The aim here is to find the strain along [0001] under uniaxial stress for which Gd2C (R-3m) has a volume per atom of 23.127 Å³, within 0.030 Å³, using MACE-MPA-0 calculations in MACE 0.3.16. Runs are limited to -3, -2, -1 and 0 %, and no intermediate settings are available.

Starting at -1 %, we obtain 23.504 Å³. So far the value is too high. It is known that stretching a crystal usually gives it more volume. The search therefore moves to -2 %, which gives 23.311 Å³. Drawing a straight line through the two most recent points gives about -3.0 % for the target. The closest setting we can use is -3 %, and it yields 23.130 Å³. The target value is thus reached within the tolerance, and the search ends at this point.

For reference, every run discussed so far is summarised below, in the order in which it was made.

| strain (%) | volume per atom (Å³) |
|---|---|
| -1 | 23.504 |
| -2 | 23.311 |
| -3 | 23.130 |